Using PBEsol in GPAW, we calculate the ionisation energy of 10 films that contain gallium one by one until we find an ionisation energy of 4.5 eV within 0.1 eV. Before starting, it helps to collect what earlier calculations tell us about the mean nearest-neighbour distance of each candidate:

| candidate | crystal structure | film | mean nearest-neighbour distance (Å) |
|---|---|---|---|
| GaAgAsBr(010) | Cc | 8.3 Å | 2.467 |
| GaSb(10-10) | – | 11 Å, Sb at the surface | 2.618 |
| GaInSeS(100) | Pmn2_1 | 7.7 Å | 2.410 |
| AlGaS3(010) | Cm | 5.4 Å | 2.243 |
| GaCuSeS(010) | Cc | 7.7 Å | 2.277 |
| AlGa2In2As5(010) | Cm | 4.1 Å | 2.452 |
| GaAlAs2(11-20) | P3m1 | 16.0 Å | 2.445 |
| GaIn2SbAs2(100) | Imm2 | 8.6 Å | 2.549 |
| LiGaSe2(110) | I-42d | 6.2 Å | 2.389 |
| Al2GaAs3(100) | I-4m2 | 8.0 Å | 2.443 |

Earlier results for films that contain gallium show that those with a larger mean nearest-neighbour distance mostly have a lower ionisation energy. We use this to decide which candidate to try next.

The first calculation, for GaAlAs2(11-20), gives 5.1 eV. That is too high, so the next candidate has a larger mean nearest-neighbour distance: GaSb(10-10), with 2.618 Å. It gives 4.5 eV. We have found the crystal we were looking for, after two runs.